Tuning the minimum direct gap of PbI2 (single layer) by changing the biaxial strain in its plane

Using PBEsol in FLEUR MaX-R8.1, we will search for the biaxial strain in its plane at which the minimum direct gap of PbI2 (single layer) comes to 2.846 eV, allowing a deviation of 0.004 eV. Before you choose, check which settings are available. The calculations exist only for -1, 0, +1 and +2 %.

At 0 %, the first run comes out at 2.819 eV.

Since the result is too low and a single run cannot show the direction, we try +1 % next, which gives 2.792 eV.

A straight line through the last two runs reaches the target at about -1.0 %. The nearest available setting is -1 %, which gives 2.849 eV.

We are now within the tolerance, which ends the search after three runs.